**Which of the crystals that contain selenium has the desired band gap?**

The task is to find, among 9 crystals that contain selenium, a crystal with a band gap of 0.58 eV, give or take 0.02 eV. Calculations with PBE+D4, carried out in VASP, are made for one candidate after another. It should be kept in mind that the geometries come from a prior relaxation with PBE+D3(BJ).

We already have the mean atomic mass for all candidates, and it is listed below.

| candidate | structure | mean atomic mass (u) |
|---|---|---|
| Ga2In2Se3S | P3m1 | 79.76 |
| GaSe | P6_3/mmc | 74.35 |
| Ga2TeSe | P3m1 | 86.50 |
| Ga2TeSe | R3m | 86.50 |
| Ga2SeS | P3m1 | 62.62 |
| AlGa3Te2Se2 | Cm | 81.16 |
| Al5GaTl6Se9S3 | P31m | 93.24 |
| Bi2Sb2Te2Se3S | Pm | 118.57 |
| Ga4TeSe3 | P3m1 | 80.43 |

For crystals that contain selenium, earlier results suggest that the mean atomic mass and the band gap tend to move in opposite directions: a higher mean atomic mass mostly comes with a smaller band gap. This guides the choice of candidates.

We start with Al5GaTl6Se9S3, for which the calculation gives 0.48 eV. That result is too low, so a crystal with a lower mean atomic mass comes next: Ga2TeSe (R3m), whose mean atomic mass is 86.50 u. It gives 0.34 eV. Contrary to the rule of thumb, Ga2TeSe (R3m) takes us further from the target. The mean atomic mass evidently does not decide everything, and we carry on. Because the last value is too low, the next candidate should have a lower mean atomic mass. Ga2In2Se3S, at 79.76 u, is chosen and yields 0.57 eV. This crystal is therefore the one the search was looking for.